# Finding a crystal with a chosen effective electron mass among crystals of space group P4/mmm

Consider 8 crystals of space group P4/mmm. Using LDA in VASP 6.6.1, we calculate the effective electron mass candidate by candidate until one reaches 0.19 mₑ within 0.02 mₑ. We start from structures that had already been relaxed with PBE.

From earlier calculations we have the band gap for each candidate. These values are shown below.

| candidate | band gap (eV) |
|---|---|
| Sr3HfTi2O9 | 1.626 |
| Ba2Sn3PbO9 | 0.595 |
| SrCaZr2O6 | 3.181 |
| K2SrSnCl6 | 1.583 |
| NaLaZr2O6 | 3.046 |
| Sr2TiPbO6 | 0.401 |
| K2SnPbCl6 | 1.196 |
| Sr2TaInO6 | 0.716 |

The search is guided by a trend seen in earlier results for crystals of space group P4/mmm. In these, the ones with a larger band gap mostly have a larger effective electron mass as well. Beginning with K2SrSnCl6, we find 0.28 mₑ. We are above the target and therefore move to a smaller band gap. For K2SnPbCl6, at 1.196 eV, we find 0.22 mₑ. A linear estimate from the last two points places the target at a band gap of roughly 1.002 eV. We therefore take Sr2TaInO6 (0.716 eV), the nearest of those left, and obtain 0.44 mₑ. With Sr2TaInO6 the value moved the wrong way, which shows that the band gap is not the only thing that matters. We carry on. Since the result is too high, we choose Sr2TiPbO6, whose band gap of 0.401 eV is smaller. The calculation gives 0.19 mₑ. With this result the search ends, since the crystal matches the target of 0.19 mₑ.